The aim here is to find at which biaxial strain in the (001) plane the density of MnFeCo2Ni (Fmm2) comes to 9.00 g/cm³, within 0.03 g/cm³. I answer this with PBEsol calculations in VASP. Calculations can be carried out only at the following settings: -2.4, -1.2, 0, +1.2 and +2.4 %.

The initial calculation at +2.4 % resulted in 8.72 g/cm³. Given that stretching a crystal usually lowers its density, and that the value so far was too low, the appropriate next setting was 0 %. At this setting I found 8.98 g/cm³. With this value inside the tolerance, I stopped the search after two runs in total.